The question considered is which pressure brings the minimum direct gap of KLiBi2O6 (R32) to 0.40 eV, with a tolerance of 0.01 eV. It is answered by PBEsol calculations in VASP. The search is restricted to the computed settings, namely 0, 3, 6, 9 and 12 GPa.

A first calculation at 12 GPa gives 0.53 eV.

The search began at the end of the range of settings. That result exceeded the target, which leaves settings in only one direction. Accordingly, 9 GPa followed, with a result of 0.47 eV.

A straight line through the last two runs reaches the target at about 5.5 GPa. The nearest available setting is 6 GPa, which gives 0.40 eV.

The result is close enough to 0.40 eV, so no further runs are needed. The search took three runs.

All of the runs described in this section appear in the table below, ordered as they were performed.

```
pressure (GPa)  minimum direct gap (eV)
12                                 0.53
9                                  0.47
6                                  0.40
```